## Biaxial strain in the (001) plane needed to reach a target band gap in LaNbSi2O8 (I-4m2)

We look for the biaxial strain in the (001) plane at which the band gap of LaNbSi2O8 (I-4m2) equals 2.23 eV, allowing a tolerance of 0.01 eV. The answer comes from calculations with PBE in GPAW. The runs were limited to 0, +0.75, +1.5 and +2.25 %, and any answer has to be chosen from among these settings.

The search starts at 0 %, and the value there is 2.32 eV. The search began at one boundary of the settings, where the value proved too high. Moving to the only side left, it tries +1.5 % and finds 2.22 eV. Since this lies within the tolerance, the search is finished. An interpolation between the runs puts the exact value of 2.23 eV at about +1.350 %.